The aim here is to find the pressure for which HgPbTe2 (R-3m) has a Fermi velocity of 7.301 ×10⁵ m/s, within 0.040 ×10⁵ m/s, using PBEsol calculations in VASP. Runs are limited to 0, 1, 2 and 3 GPa, and no intermediate settings are available.

At 2 GPa, the starting point, the result is 7.558 ×10⁵ m/s. As the result is too high and the direction of change is not yet known, a second calculation follows at 1 GPa. It yields 7.312 ×10⁵ m/s. This value, 7.312 ×10⁵ m/s at 1 GPa, meets the target of 7.301 ×10⁵ m/s, so two runs were sufficient.